## Finding the biaxial strain in the (001) plane at which Zr4In5Co2 (P2/m) reaches a target density

Calculations with PBE in SIESTA 5.4.2 are used to locate the biaxial strain in the (001) plane at which Zr4In5Co2 (P2/m) has a density of 7.9 g/cm³, within 0.1 g/cm³. Calculations are available only at -1.5, 0, +1.5 and +3 %.

The first run, at +1.5 %, gives 7.6 g/cm³. So far the value is too low. It is known that stretching a crystal usually lowers its density. The next run accordingly used -1.5 % and obtained 7.9 g/cm³. This meets the target 7.9 g/cm³ within the tolerance, and no further run is needed.